The task is to find the strain along [001] under uniaxial stress that brings the transverse strain of SiGeSn2O8 (Cmmm) to 0.40 %, within 0.08 %. Each run is a calculation with MACE-MPA-0 in MACE 0.3.16. Runs are possible at -2.4, -1.2, +1.2 and +2.4 %, and at no other setting.

The first run, at +2.4 %, gives -0.77 %. The current value is too low. We recall that a crystal that is stretched in one direction usually shrinks across it. This points to +1.2 % as the next setting, and the calculation gives -0.39 %.

The last two runs define a straight line. It meets the target at roughly -1.3 %. The closest setting available is -1.2 %, with a result of 0.40 %. The target of 0.40 % is thus met. The search required three runs.